Out of 9 crystals that contain hafnium, we want the one with a heat capacity at 300 K of 23.9 J/(K·mol of atoms), within 0.2 J/(K·mol of atoms). Calculations use PBEsol in VASP and treat one candidate at a time.

As a guide we use the mean atomic mass, known for all candidates and listed below.

| candidate | mean atomic mass (u) |
|---|---|
| Hf4CN3 (Pm-3m) | 96.00 |
| HfNb3B8 (P6/mmm) | 45.31 |
| HfGeSe (P4/nmm) | 110.03 |
| HfSnSe (P4/nmm) | 125.39 |
| HfAg (P4/nmm) | 143.18 |
| HfTiCN (P4/mmm) | 63.09 |
| Hf4Ni4Ge3Sn (P-43m) | 107.11 |
| HfSiSe (P4/nmm) | 95.18 |
| HfAl3 (Cu3Au type) | 64.86 |

Earlier results for crystals that contain hafnium show that those with a higher mean atomic mass mostly have a higher heat capacity at 300 K. We use this to decide which candidate to try next. For HfSiSe, the first crystal we calculate, the heat capacity at 300 K is 23.0 J/(K·mol of atoms). As the value falls short of the target, the next candidate is chosen with a higher mean atomic mass. This is Hf4Ni4Ge3Sn (107.11 u), which yields 23.6 J/(K·mol of atoms). Drawing a straight line through the last two results, we expect the target at a mean atomic mass of roughly 113.07 u. We take HfGeSe (110.03 u) and obtain 24.0 J/(K·mol of atoms). So this is the crystal we were looking for.